The task is to find, among 12 crystals of space group I-4m2 that contain arsenic, a crystal with a maximum zone-centre phonon frequency without LO shift of 383 cm⁻¹, within 7 cm⁻¹. Each candidate is calculated in turn with LDA in SIESTA.

For each candidate, the volume per atom is known from earlier calculations and appears below.

```
candidate   volume per atom (Å³)
AlIn2SbAs2                27.832
Al3As2P                   21.718
Al3AsP2                   21.030
AlGa2As2P                 21.639
Al3AsN2                   13.430
Al2CuAsSe2                21.514
In3AsP2                   26.006
AlGa2As2N                 18.174
AlGa2As3                  22.473
Al2CuAsTe2                25.056
In3As2P                   26.904
In3SbAs2                  29.865
```

We let earlier results for crystals of space group I-4m2 that contain arsenic guide the choice. In those, the ones with a larger volume per atom mostly have a lower maximum zone-centre phonon frequency without LO shift.

Our first calculation is for Al3AsP2, and it gives a maximum zone-centre phonon frequency without LO shift of 445 cm⁻¹. We need to come down, so we try a larger volume per atom: Al2CuAsTe2 at 25.056 Å³, which gives 373 cm⁻¹. The value falls short, so we look for a smaller volume per atom. Al3As2P has 21.718 Å³ and gives 433 cm⁻¹. Since the result is above the target, we pick a crystal with a larger volume per atom, namely AlGa2As3 (22.473 Å³). It gives 381 cm⁻¹. That matches the target of 383 cm⁻¹, so this is the crystal we were looking for, found after four runs.